### Finding the biaxial strain in the (0001) plane that gives Ge2SbAsTe5 (P3m1) a chosen strain normal to the plane

My aim was to find the biaxial strain in the (0001) plane for which the strain normal to the plane of Ge2SbAsTe5 (P3m1) comes to 0.59 % with an accuracy of 0.10 %. I did this with rev-vdW-DF2 in VASP. My calculations are limited to the settings -1, -0.5, +0.5 and +1 %.

For a starting point I chose +1 %. This gave -0.99 %.

Because a crystal that is stretched in a plane usually gets thinner across it, and my value was too low, I tried -0.5 % next and obtained 0.52 %. Because this result is within the tolerance of the target, I did not need any further runs.